# Matching a set minimum direct gap within crystals that contain germanium

One candidate at a time, calculations with vdW-DF-cx in SIESTA 5.4.2 determine the minimum direct gap until one of 10 crystals that contain germanium gives 1.10 eV within 0.09 eV.

Below, the table shows the mean atomic mass of each candidate, available beforehand.

```
candidate	structure	mean atomic mass (u)
MgGeO3	Cmcm	29.0
MgZn2Ge3O6	P3m1	39.1
Ge2OF2	C2/m	39.9
Sc2SiGeO7	Cm	27.5
GeS2	I-42d	45.6
GeSnO2	P4mm	55.8
Ge2SeS	P2_1/m	64.1
MgAl2GeN4	I-4	25.9
SiGe	Pmma	50.4
Zn4Si2GeSnN8	P1	38.8
```

The search relies on a trend from earlier results for crystals that contain germanium: where the mean atomic mass is higher, the minimum direct gap is mostly smaller.

1. The first candidate is MgGeO3. Its minimum direct gap is 2.30 eV.
2. Too high. A candidate with a higher mean atomic mass follows, namely MgZn2Ge3O6 at 39.1 u, and yields 1.08 eV.

This crystal meets the target of 1.10 eV, so no further candidate follows.